# Search over share of Pb replaced by Ge for a wanted density in Au2Pb (I4_1/amd)

Goal: the share of Pb replaced by Ge at which Au2Pb (I4_1/amd) has a density of 14.27 g/cm³, within 0.10 g/cm³. Calculations with r2SCAN in VASP 6.6.1. Only 0, 25, 50, 75 and 100 % are available as settings.

Start at 25 %, giving 14.82 g/cm³. Above target, direction unknown. Second run at 50 %: 14.30 g/cm³. That meets the target of 14.27 g/cm³ within tolerance after two runs. Search complete.